Setting the density of HgH4C3NCl2 (P-1) through the biaxial strain in the (001) plane

The goal is a density of 3.47 g/cm³ for HgH4C3NCl2 (P-1), within 0.01 g/cm³. We look for the biaxial strain in the (001) plane that gives it. The runs use rVV10 in the unnamed code. The catch is that runs exist for 0, +1, +2 and +3 % and for nothing in between.

We start at 0 %. The result is 3.56 g/cm³. Right now we are too high. From physics, stretching a crystal usually lowers its density. So the next run should use +1 %. That run gives 3.51 g/cm³.

From a straight line through the last two runs, the target sits at roughly +1.8 %. Running at +2 %, the closest option, gives 3.47 g/cm³. That is close enough to the target. The search took three runs.

Every run described above is in the next table. The rows follow the order of the runs.

```
strain (%),density (g/cm³)
0,3.56
1,3.51
2,3.47
```